At what biaxial strain in the (11-20) plane does MgCdSeS (P3m1) get a mean nearest-neighbour distance of 2.575 Å, within 0.001 Å? Calculations with MACE-MPA-0 in MACE 0.3.16 answer that. Runs were only possible at 0, +0.5, +1 and +1.5 %, so the answer is limited to those points.

At +0.5 %, the first calculation comes out at 2.578 Å.

So far the result is too high, and stretching a crystal usually moves its atoms apart. That points to 0 %, and running it gave 2.575 Å. With that, the target is met within tolerance and no further runs are needed.